Using r2SCAN in VASP 6.6.1, we calculate the ionisation energy of 13 films that contain hafnium one at a time until one comes to 5.275 eV, within 0.200 eV. Before these calculations, the structures were relaxed with a different method, PBE.

From earlier calculations, the band gap of each candidate is already known, and the table below lists these values.

| candidate | crystal structure | film | band gap (eV) |
|---|---|---|---|
| Li2HfN2(10-11) | P-3m1 | 10.0 Å | 1.468 |
| HfSn3O8(010) | Cmmm | 10.3 Å | 1.566 |
| HfPtSe2S2(110) | Imm2 | 15.8 Å | 0.400 |
| HfSnO4(100) | P-42_1m | 9.7 Å | 2.869 |
| ZrHfTi2O8(100) | I-4m2 | 3.4 Å | 3.702 |
| Zr2HfO6(010) | – | 8 Å, Hf at the surface | 2.450 |
| HfO2(001) | I4_1/amd | 13.2 Å | 3.993 |
| HfVO4(110) | I4_1md | 4.7 Å | 0.301 |
| HfTa2O6(10-10) | P-3m1 | 6.3 Å | 0.193 |
| CaHfTeO2(100) | I4mm | 7.6 Å | 1.379 |
| HfSiO4(110) | F-43m | 11.7 Å | 1.154 |
| HfGeO4(001) | I4_1/a | 5.3 Å | 3.759 |
| MgHf2O5(001) | Cmcm | 10.5 Å | 4.151 |

Among films that contain hafnium, a larger band gap has mostly gone together with a higher ionisation energy in earlier results. This helps us decide which candidate to try.

HfPtSe2S2(110) goes first, with an ionisation energy of 5.835 eV. Too high, so we move to a smaller band gap and try HfTa2O6(10-10) (0.193 eV). Its result is 4.989 eV. The result is below the target, so we pick a crystal with a larger band gap. HfVO4(110), at 0.301 eV, gives 5.154 eV. HfVO4(110) meets the target with 5.154 eV, after three runs.